To pin down the strain along [110] under uniaxial stress at which YSc2InN4 (I4/mmm) had a minimum direct gap of 0.633 eV, within 0.010 eV, a series of PBE runs was made in CP2K 2026.2. Only a fixed set of settings was available for the simulations: -4.5, -3, -1.5 and 0 %.

A first calculation at 0 % yielded 0.697 eV. The first run had used the setting at one end of the range, and its value came out too high. That left only settings on one side, so the next run used −1.5 %, which gave 0.638 eV. With that, the target of 0.633 eV was met, and the search stopped.